Goal for MgZnSe2 (Cm): find the biaxial strain in the (100) plane that gives a density of 4.27 g/cm³, to within 0.01 g/cm³. Runs are done in VASP 6.6.1 at the PBEsol level. Calculations are limited to -1.6, -0.8, 0, +0.8 and +1.6 %.

Run 1, at −1.6 %, yields 4.31 g/cm³. Current value too high. As stretching a crystal usually lowers its density, −0.8 % is the setting to try now. It gives 4.27 g/cm³. This meets the target of 4.27 g/cm³. Search ends.